For GeTe (R3m) I look for the biaxial strain in the (0001) plane that brings the in-plane stress to 0.916 GPa, give or take 0.200 GPa, using r2SCAN in GPAW. I can only run the calculations at -2, -1, +1 and +2 %.

Starting point: −2 %, giving −1.961 GPa. The value so far is too low. Since more stretching needs more tensile stress, I moved to +1 %, which gives 0.926 GPa. Done: +1 % gives 0.926 GPa, close enough to 0.916 GPa. Total: two runs.